Which pressure gives In2PI (P3m1) the wanted volume per atom

This entry looks for the pressure at which In2PI (P3m1) has a volume per atom of 27.1 Å³, within 0.2 Å³. The runs use PBE+D3(BJ) in GPAW. Runs are available only at 0, 1.5, 3, 4.5 and 6 GPa.

The first calculation is done at 0 GPa. It gives 28.5 Å³.

The last result was too high. The choice of the next setting follows from the fact that pressure lowers the volume per atom. That setting is 1.5 GPa. It yields 27.1 Å³.

The result meets the target within the tolerance. No further runs are needed.